The question here is at which biaxial strain in the (0001) plane the elastic constant C13 of GaAlN2 (R3m) reaches 74.1 GPa, within 1.0 GPa. We'll answer it with PBEsol calculations in Quantum ESPRESSO. Keep in mind that the choices are -1.6, -0.8, 0, +0.8 and +1.6 %. We can't do a run at any other setting.

First try: 0 %, which gives 85.6 GPa. That's too high, and from one run we can't tell which way to go, so we try +0.8 %. It gives 79.8 GPa. The linear estimate from the last two runs puts the target at about +1.59 %. At +1.6 %, the nearest option, we get 74.3 GPa. This result meets the target within the tolerance, and with three runs made, we're finished.